# On the pressure required for a given volume per atom of CdSnO2 (P4/nmm)

For CdSnO2 (P4/nmm), the pressure is sought at which the volume per atom comes to 15.49 Å³, within 0.03 Å³. Each run is a calculation with PET-OMat-S+D3(BJ) in UPET 0.3.1. The set of settings at which calculations were possible is limited to 0, 0.5, 1 and 1.5 GPa.

A first run is made at 0 GPa, giving 16.02 Å³.

The value obtained so far is too high. Since pressure lowers the volume per atom, the next run uses 0.5 GPa, which gives 15.83 Å³.

A straight line through the last two results reaches the target at about 1.39 GPa. The nearest available setting is 1.5 GPa, which gives 15.49 Å³.

With this result inside the tolerance, the search is complete after three runs.